The task in this entry is to find the strain along [001] under uniaxial stress at which the density of Al5Sb2As2P (Cm) comes to 3.653 g/cm³, with a tolerance of 0.005 g/cm³. I use PBE in VASP 6.6.1. For this question I am restricted to runs at -2.4, -1.2, 0, +1.2 and +2.4 %.

The first run, at -2.4 %, gives 3.708 g/cm³. I next try -1.2 %, because the current value is too high and stretching a crystal usually lowers its density. The run gives 3.682 g/cm³.

From the last two runs, a straight line points to about +0.1 %. At 0 %, the nearest available setting, the result is 3.654 g/cm³. With this value inside the tolerance, the search is complete after three runs.